Which of the crystals that contain rhodium has the density of states near the Fermi level I want?

I look for a density of states near the Fermi level of 1.23 states/eV per atom, within 0.04 states/eV per atom, among 16 crystals that contain rhodium. The calculations are done with AM05 in VASP, one crystal at a time.

What I have to start with is the mean atomic mass of each candidate, listed below.

```
candidate	structure	mean atomic mass (u)
Rh3Pb2Se2	R-3m	125.9
RhIrMo6	Pm-3	108.9
CuRh3	Pmmm	93.1
PdRh	P4/mmm	104.7
Mn2CoRhGe2	P-6m2	69.5
Al3NiCuRh	Amm2	51.0
TiAlCuRh	F-43m	60.3
RhGe	Pnma	87.8
HfRh3	Cu3Au type	121.8
CdRh2Ge3	Fmm2	89.4
RhGe	zinc blende	87.8
Al3Rh2Ru	P4/mmm	64.6
NbRh	P4/mmm	97.9
PdRhO2	R-3m	60.3
InCuAgRh	Pmmm	97.3
ZnRh2Ge3	Fmm2	81.5
```

Within crystals that contain rhodium, earlier results point to a trend: the mean atomic mass and the density of states near the Fermi level mostly increase together. I choose the next candidate with this in mind.

1. My first choice is PdRhO2, with a result of 0.17 states/eV per atom.
2. The value falls short, so I look for a higher mean atomic mass and pick RhIrMo6, at 108.9 u. Its result is 1.21 states/eV per atom.

This is near enough to 1.23 states/eV per atom, and I take this crystal as the one sought.